Determination of the share of Na replaced by Li that gives NaScNCl (R3m) the required lattice parameter a

The aim is to find the share of Na replaced by Li at which the lattice parameter a of NaScNCl (R3m) reaches 3.3294 Å, within 0.0040 Å. This is determined by calculations with PBEsol in VASP 6.6.1. The set of admissible settings is restricted to 0, 33.3, 66.7 and 100 %.

The first run, at 0 %, gives 3.3813 Å. At the extreme setting used first, the computed value is too high. The remaining settings lie on a single side, and 33.3 % is taken next. It gives 3.3521 Å. From the last two points, a linear estimate puts the target at roughly 59 %. Using 66.7 %, the nearest available setting, the calculation gives 3.3268 Å. The deviation from 3.3294 Å is within the tolerance. The search is therefore complete after three runs.